Using VASP 6.6.1 with PBE, we calculate the mean nearest-neighbour distance of 11 crystals that contain zirconium one by one until one comes to 2.06 Å, within 0.02 Å.

The mean atomic masses of the candidates, known in advance, are:

| candidate | mean atomic mass (u) |
|---|---|
| Lu2Zr3Al3 (Amm2) | 88.1 |
| BaZr2PbO6 (Cm) | 62.3 |
| Zr3HfTi2N6 (Amm2) | 52.7 |
| Zr4HfC2O3 (R-3m) | 61.5 |
| Zr2Co2BiSb (P-4m2) | 105.2 |
| SrZrGa4Pd4 (P4mm) | 88.3 |
| ZrHfN2 (P-3m1) | 74.4 |
| ZrNb3Si2C6 (P3m1) | 41.5 |
| ZrSnO4 (Pnc2) | 45.7 |
| ZrTaSi2 (Pmm2) | 82.1 |
| ZrHf2Ti3C2N4 (Amm2) | 56.0 |

Earlier results for crystals that contain zirconium show that those with a higher mean atomic mass mostly have a larger mean nearest-neighbour distance. This guides the choice of candidates. The first candidate is ZrNb3Si2C6, and its mean nearest-neighbour distance comes out as 2.01 Å. Since the value is below the target, we turn to ZrSnO4, with a higher mean atomic mass of 45.7 u. It returns 2.05 Å. That meets the target of 2.06 Å within the tolerance. The search ends here, after two runs.